For GaAlAs2 (R3m), the uniaxial stress should come to 1.1 GPa, within 0.2 GPa, and the task is to find the strain along [0001] under uniaxial stress that does this. Calculations are made with PBEsol in VASP 6.6.1. The calculations can be set up at -1.5, -0.75, +0.75 and +1.5 %, and at no other settings.

The first run, at -1.5 %, gives -1.9 GPa. The value so far is too low. Since more stretching needs more tensile stress, the next run moves to -0.75 %, which gives -1.0 GPa. From the last two runs, a linear estimate gives +1.00 %. The closest setting available is +0.75 %, and it gives 1.0 GPa. That is close enough to the target of 1.1 GPa, and the search stops after three runs.